At which biaxial strain in the (100) plane does the volume per atom of Ca3ZnF8 (Cmmm) reach 14.990 Å³, within 0.060 Å³? Calculations with MACE-MPA-0 in MACE 0.3.16 answer this. Keep in mind that the crystal can be computed at -3.6, -2.4, -1.2 and 0 % only.

At 0 %, the first calculation gives 15.394 Å³. It is known that stretching a crystal usually gives it more volume. Since the value so far is too high, this points the search toward -2.4 %, and that setting gives 14.840 Å³. A straight line through the last two runs reaches the target at about -1.8 %. The nearest available setting is -1.2 %, which gives 15.117 Å³. No setting meets the target. The target of 14.990 Å³ falls between the results for -2.4 % and -1.2 %, two neighbouring settings, yet both miss it by more than the tolerance. The nearest result comes from -1.2 %, at 15.117 Å³, and a straight line between the two gives roughly -1.8 %.